The 12 crystals of space group R-3m considered here are calculated one at a time with MACE-MPA-0 in MACE 0.3.16, until one gives a longitudinal speed of sound of 7.240 km/s within 0.100 km/s. Earlier calculations give the mean nearest-neighbour distance of every candidate, as set out in the following table.

| candidate | mean nearest-neighbour distance (Å) |
|---|---|
| GaAlN2 | 2.0746 |
| Sn2SO3 | 2.2088 |
| Ca3ZnO4 | 2.3377 |
| Zn2TeSe | 2.7470 |
| TaNbSi2 | 2.5434 |
| CaZrP2 | 2.7269 |
| NbMo3 | 2.7603 |
| Al4Ga3Tl | 2.9780 |
| Fe4Ni | 2.4703 |
| HfVO4 | 2.0867 |
| ScGaN2 | 2.1797 |
| Mg6ZnSe7 | 2.7317 |

Earlier results for crystals of space group R-3m show that those with a larger mean nearest-neighbour distance mostly have a lower longitudinal speed of sound. This guides the choice of candidate.

1. The first calculation, for Al4Ga3Tl, yields 3.254 km/s.
2. The value lies below the target, so Sn2SO3, whose mean nearest-neighbour distance of 2.2088 Å is smaller, is calculated next, giving 4.609 km/s.
3. With the result below the target, HfVO4 follows, having a mean nearest-neighbour distance of 2.0867 Å, which is smaller. Its result is 6.863 km/s.
4. The result falls short of the target. The next candidate is therefore GaAlN2, whose mean nearest-neighbour distance is smaller at 2.0746 Å, and it yields 8.326 km/s.

The mean nearest-neighbour distance of the wanted crystal should lie between 2.0746 Å and 2.0867 Å, on the evidence of the results so far and the rule behind the search. No untried candidate is to be found there, so the search stopped after four runs. The nearest result was 6.863 km/s, for HfVO4.